**Search over biaxial strain in the (0001) plane for a target volume per atom in Li2TaNbO6 (R3)**

At which biaxial strain in the (0001) plane does the volume per atom of Li2TaNbO6 (R3) come to 10.782 Å³, to within 0.020 Å³? Calculations with AM05 in SIESTA 5.4.2 are used to answer this. Calculations are available only at the following settings: 0, +0.8, +1.6 and +2.4 %.

At +1.6 %, the initial calculation yields 10.905 Å³. So far the result is too high. It is known that stretching a crystal usually gives it more volume. The search therefore moves to 0 %, which yields 10.661 Å³. From the last two runs, a linear estimate puts the target at about +0.79 %. Of the settings available, +0.8 % lies closest, and there the result is 10.781 Å³. With this result inside the tolerance, the search is complete after three runs.